Searching among films that contain indium for a target ionisation energy

Here the question was which of 11 films that contain indium reaches an ionisation energy of 4.65 eV, to within 0.04 eV. The candidates were done one after another with PBEsol in VASP. Earlier calculations give the band gap for every candidate, listed here:

| candidate | crystal structure | film | band gap (eV) |
|---|---|---|---|
| NaInTeSe(100) | C2/m | 4.0 Å | 2.119 |
| Sc3InN4(110) | P4/mmm | 6.8 Å | 1.168 |
| AlGa2In2P5(010) | Imm2 | 4.0 Å | 1.602 |
| In2AsP(11-20) | P3m1 | 4.2 Å | 1.825 |
| Al2GaInSb4(11-20) | R3m | 4.4 Å | 1.198 |
| In4Te3O3(010) | Cm | 4.2 Å | 1.463 |
| GaInCu2O4(10-10) | P-3m1 | 13.6 Å | 0.390 |
| GaInTeS2(010) | Imm2 | 7.5 Å | 1.973 |
| In2CuAuO4(010) | C2/m | 5.0 Å | 0.262 |
| Ga2InSbP2(100) | I-4m2 | 8.2 Å | 0.616 |
| InAu3O2(0001) | R-3m | 6.8 Å | 0.476 |

Among films that contain indium, a larger band gap has mostly gone with a higher ionisation energy in earlier results. I used that to guide the choice.

The search begins with Ga2InSbP2(100). Its ionisation energy is 4.70 eV.

The value is too high. Going to a smaller band gap leads to InAu3O2(0001) at 0.476 eV, which gives 4.78 eV.

The rule of thumb did not hold for InAu3O2(0001), whose value moved away from the target. The band gap is only part of the picture, and the search goes on. To lower the result, the search moves to a smaller band gap: In2CuAuO4(010), with 0.262 eV, gives 4.66 eV.

That is close enough to 4.65 eV, so the search stops with this crystal.